The aim is to find which of 16 crystals that contain aluminium has a formation energy of −0.32 eV/atom, within 0.02 eV/atom. The formation energy is calculated with PBEsol in the unnamed plane-wave code, one candidate at a time. For each candidate, the volume per atom has been computed before. The following table lists these values.

| candidate | structure | volume per atom (Å³) |
|---|---|---|
| Al3AsP2 | Imm2 | 21.2 |
| Al2CoNi | P4/mmm | 11.5 |
| TbYAl4 | P6/mmm | 20.4 |
| Al2Ni3Pt3 | Fmmm | 12.8 |
| Al8FeRuOs2 | Pm | 13.6 |
| Al4SeC2S | I-4 | 15.8 |
| Al5SbAsP3 | R3m | 22.5 |
| AlGa2In3P6 | C222 | 22.7 |
| AlGa3In2P6 | P3m1 | 21.9 |
| AlGa2In3As6 | P3m1 | 25.4 |
| Al2Ga2As3N | Amm2 | 19.3 |
| Al5CuSe8 | F-43m | 20.7 |
| Hf2Al3Ir | R-3m | 16.4 |
| AlSb | zinc blende | 29.2 |
| Nb2AlC | P6_3/mmc | 14.3 |
| AlGaAg2S4 | Ama2 | 21.0 |

Previous work on crystals that contain aluminium indicates that a larger volume per atom usually accompanies a higher formation energy. This relation helps decide which candidate to try next. The first candidate is Al5SbAsP3, and its formation energy comes out as −0.41 eV/atom. The result lies below the target, so the next choice is AlGa2In3As6, with a larger volume per atom of 25.4 Å³. This gives −0.25 eV/atom. A straight line through the last two results puts the target at a volume per atom of about 24.1 Å³. Of the crystals left, AlGa2In3P6 comes nearest (22.7 Å³), and it gives −0.32 eV/atom. Its result matches the target of −0.32 eV/atom within the tolerance, so the search stops after three runs with this crystal.